**Selecting a crystal from the crystals that contain magnesium by its minimum direct gap**

To find a crystal among 11 crystals that contain magnesium with a minimum direct gap of 0.915 eV (within 0.080 eV), candidates were calculated one after another at the PBE level using VASP.

The following table collects the volumes per atom of the candidates, which are known from earlier calculations.

```
candidate     structure  volume per atom (Å³)
Mg2ZnPbTe4          R3m                 36.21
Mg2SiO4          P6_3mc                 10.94
Mg3PbTe2Se2          Pm                 33.13
Ba2MgB6O12          R-3                 12.00
Mg2Cd6Se5S3          Cm                 27.64
Mg5Cd2O7         I4/mmm                 11.05
MgSc2SiO6         P-6m2                 11.01
MgZnCd3Te4Se       C222                 33.16
MgCdSeS              Cm                 26.40
MgZnS2             P3m1                 21.63
Mg5HgTe6           P3m1                 34.87
```

In earlier results for crystals that contain magnesium, crystals with a larger volume per atom mostly had a smaller minimum direct gap, which guides the selection here.

We began with Mg2SiO4, whose minimum direct gap comes out as 2.782 eV.

Being too high, this led us to a candidate with a larger volume per atom, namely Mg2Cd6Se5S3 (27.64 Å³), for which the calculation gives 0.923 eV.

This matches the target of 0.915 eV within the tolerance, so this crystal is the one in question.